Adjusting biaxial strain in the (001) plane to reach a target mean nearest-neighbour distance for Ti2SiGe (P2_1/m)

The question is which biaxial strain in the (001) plane brings the mean nearest-neighbour distance of Ti2SiGe (P2_1/m) to 2.538 Å, within 0.001 Å. It is answered by PET-OMat-S calculations carried out with UPET 0.3.1. Runs are available at -0.5, 0, +0.5 and +1 % and at no intermediate or further settings.

The run at +1 % is the first and gives 2.546 Å. Because stretching a crystal usually moves its atoms apart, a value that is too high indicates which side to search. The next setting was +0.5 %, and the result was 2.538 Å. Since this is close enough to 2.538 Å, the search is complete.